Finding a crystal of a chosen maximum zone-centre phonon frequency without LO shift among crystals with the Heusler structure that contain gold

Which of 8 crystals with the Heusler structure that contain gold has a maximum zone-centre phonon frequency without LO shift of 151 cm⁻¹, within 3 cm⁻¹? Candidates are calculated one after another with PBEsol, run in Quantum ESPRESSO.

Values of volume per atom from earlier calculations are given for each candidate in the table below.

```
candidate  volume per atom (Å³)
TiInAu2                   17.60
Sr2AuP                    25.37
Zn2NiAu                   13.41
YTlAu2                    21.01
HfAlAu2                   17.42
TiAlAu2                   16.17
ScAlAu2                   17.19
YAu2Sn                    20.71
```

Earlier results for crystals with the Heusler structure that contain gold show that those with a larger volume per atom mostly have a lower maximum zone-centre phonon frequency without LO shift. This was used to guide the choice. TiAlAu2 is calculated first. Its maximum zone-centre phonon frequency without LO shift comes out as 227 cm⁻¹. The value lies above the target. A larger volume per atom is therefore sought, and YTlAu2, at 21.01 Å³, gives 132 cm⁻¹. From a straight line through the two latest results, a volume per atom of about 20.04 Å³ is expected to meet the target. YAu2Sn, with 20.71 Å³, is nearest among the remaining ones. Result: 147 cm⁻¹. Below target, so the next candidate has a smaller volume per atom: TiInAu2 at 17.60 Å³, giving 149 cm⁻¹. With this, a crystal matching the target of 151 cm⁻¹ is identified. The search ends here.